For Al6Co2RhRu3 (Cmmm), we seek the biaxial strain in the (001) plane that brings the volume per atom to 12.770 Å³, allowing a deviation of 0.020 Å³. The values come from VASP calculations with r2SCAN. Calculations are available at -0.8, 0, +0.8 and +1.6 % and at no other settings.

Starting at 0 % gives a value of 12.637 Å³.

It is known that stretching a crystal usually gives it more volume. Given a value that is too low, the search turns to +0.8 %, where the result is 12.773 Å³.

Here the result agrees with the target of 12.770 Å³ to within the tolerance, and the search closes after two runs.

Between the calculated points, interpolation gives about +0.782 % as the setting for exactly 12.770 Å³.